**Which share of Ni replaced by Al gives Ni6SiGe (P4/mmm) the lattice parameter c I wanted**

Here the goal is a lattice parameter c of 6.49 Å for Ni6SiGe (P4/mmm), to within 0.03 Å, by adjusting the share of Ni replaced by Al. I did the calculations with SevenNet-0 in SevenNet. Runs are only possible at 0, 4.17, 8.33 and 16.67 %, so I'll stick to those.

At 4.17 % the first calculation gives 6.99 Å.
This is above the target, but one run isn't enough to know where to go, so the second run was at 16.67 %, giving 6.48 Å.
That meets the target within the tolerance, after two runs.